# Searching crystals of three elements for a target effective electron mass

Among 13 crystals of three elements, we want the one whose effective electron mass lies within 0.020 mₑ of 0.249 mₑ. We calculate the effective electron mass for one candidate at a time with r2SCAN, using the unnamed code.

Previous calculations provide the band gap for every candidate:

| candidate | structure | band gap (eV) |
|---|---|---|
| ZrTiO4 | P4/mmm | 1.709 |
| Cs2SnF6 | Fm-3m | 6.783 |
| Mg5Cd2O7 | C2/m | 2.312 |
| AsNO | I2_12_12_1 | 2.859 |
| Al7As6P | R3 | 1.817 |
| ZnSiP2 | P-4m2 | 0.991 |
| Ga4InN5 | R-3m | 1.085 |
| CuAgCl2 | P3m1 | 0.618 |
| LiAgCl2 | R-3m | 3.134 |
| Hf2N2O | Cmc2_1 | 3.756 |
| GeSnS4 | I-4 | 2.592 |
| LiAsO3 | R-3 | 4.599 |
| HgSO4 | F-43m | 2.290 |

We rely on a trend seen earlier for crystals of three elements: where the band gap is larger, the effective electron mass is mostly larger as well. This helps decide which candidate comes next.

The calculation for Mg5Cd2O7, our first candidate, returns 0.306 mₑ. To bring the value down toward the target, we try a smaller band gap. HgSO4, at 2.290 eV, gives 0.481 mₑ. With HgSO4, the value moved further from the target, which the rule of thumb did not predict. Band gap alone is not enough, so we keep searching. Since the value is too high, the next choice is ZrTiO4, whose band gap of 1.709 eV is smaller. It yields 1.937 mₑ. The rule of thumb failed for ZrTiO4, whose result moved away from the target. Band gap is only part of the picture, and the search goes on. Since the value is too high, the next choice is CuAgCl2, whose band gap of 0.618 eV is smaller. It yields 0.261 mₑ. This crystal meets the target of 0.249 mₑ within the tolerance, so it is the one we were looking for, found after four runs.